It is asked at which biaxial strain in the (001) plane the density of GaP (zinc blende) reaches 3.924 g/cm³, within 0.010 g/cm³. The question is answered by calculations with PBE+D3 in CP2K 2026.2. The settings open to calculation are restricted to -1.5, 0, +1.5 and +3 %.

At 0 %, the first run yields 4.050 g/cm³.

Because the current result is too high and stretching a crystal usually lowers its density, the search proceeds to +1.5 %. The value found there is 3.984 g/cm³.

A linear estimate from the last two runs places the target at about +2.9 %. The run is therefore made at +3 %, the nearest available setting, and yields 3.922 g/cm³.

The deviation from the target of 3.924 g/cm³ is within the tolerance, so the search stops here, after three runs in all.